Search over share of Sn replaced by Ge for a given mean nearest-neighbour distance of SnSeS (single layer)

The question addressed here is at which share of Sn replaced by Ge the mean nearest-neighbour distance of SnSeS (single layer) comes to 2.49 Å, allowing a deviation of 0.01 Å. Calculations with PBE, run in VASP, are used to answer it. Calculations in this data set can be run only at 0, 25, 50, 75 and 100 %, and no intermediate settings are available.

Starting at 50 %, the value obtained is 2.54 Å. Being too high, this first value calls for a second run to find the direction. At 0 % the result is 2.66 Å. A straight line through the last two runs reaches the target at about 71 %. The nearest available setting is 75 %, and the run there gives 2.52 Å. According to a linear estimate based on the last two runs, the target is reached at about 91 %. The nearest available setting is 100 %, where the result is 2.49 Å. That result lies close enough to the target of 2.49 Å, and no further runs were needed.